Below, 15 films that contain indium are examined one at a time until one has a band gap within 0.06 eV of 0.76 eV. Each band gap is calculated with PBEsol in the unnamed plane-wave code. Earlier calculations give the mean nearest-neighbour distance for every candidate, as shown in the following table.

```
candidate         crystal structure                     film  mean nearest-neighbour distance (Å)
InIrSn(110)                       –   9 Å, Sn at the surface                               2.6932
In2AsP(11-20)                   R3m                    8.5 Å                               2.5592
GaInO3(100)                    C2/m                   12.7 Å                               1.9066
Hf2In5(100)                  P4/mbm                   15.3 Å                               2.9686
In2S3(10-10)                   R-3c                    7.6 Å                               2.4738
La3Sc2InCu6(110)                  –   7 Å, Sc at the surface                               2.8168
Ga4InAs5(11-20)                 R3m                    8.1 Å                               2.4540
In4CuAg(110)                   Cmme                    4.7 Å                               2.7014
GaIn2AsN2(010)                 Imm2                    5.6 Å                               2.1335
Ti20Al9In6(0001)                  –  11 Å, In at the surface                               2.7205
AlGaInP3(010)                  Imm2                    7.9 Å                               2.3735
ZnInAsTe(11-20)                 R3m                   10.7 Å                               2.5167
GaIn2Sb2As(100)                Imm2                    8.8 Å                               2.5817
InCdSbS(11-20)                  R3m                    8.8 Å                               2.5790
InAgO2(11-20)                  R-3m                    9.8 Å                               2.0673
```

Among films that contain indium, a larger mean nearest-neighbour distance has mostly gone with a smaller band gap in earlier results. We use this to pick the next candidate.

1. We start with Ti20Al9In6(0001). Its band gap is 0.00 eV.
2. The value lies below the target. The next candidate, AlGaInP3(010), has a smaller mean nearest-neighbour distance of 2.3735 Å and yields 1.14 eV.
3. A straight line through the two latest results meets the target at a mean nearest-neighbour distance of about 2.4892 Å, so the next candidate is In2S3(10-10), at 2.4738 Å. It yields 1.48 eV.
4. With In2S3(10-10) the value moved the wrong way, despite its mean nearest-neighbour distance. Other factors matter too, and the search goes on. Since the result exceeds the target, the next choice is In4CuAg(110), whose mean nearest-neighbour distance of 2.7014 Å is larger. It yields 0.00 eV.
5. From a linear estimate based on the last two results, the target should lie at a mean nearest-neighbour distance of roughly 2.5845 Å. We take GaIn2Sb2As(100), whose mean nearest-neighbour distance of 2.5817 Å is nearest, and get 0.75 eV.

The search therefore ends with this crystal.